For TiO2 (I4_1/amd), the share of Ti replaced by Zr was sought at which the Poisson's ratio equalled 0.398 to within 0.002. All runs used PBEsol in VASP 6.6.1. The available runs covered 0, 25, 75 and 100 %, and nothing in between or beyond.

Run one was done at 25 % and gave 0.381. The first value was below the target. A probe at 100 % was made next and yielded 0.403.

The last two runs, joined by a straight line, indicated about 83 %. At 75 %, the closest available, the result was 0.397. This satisfied the target value, 0.398, within the tolerance. The search was stopped after three runs.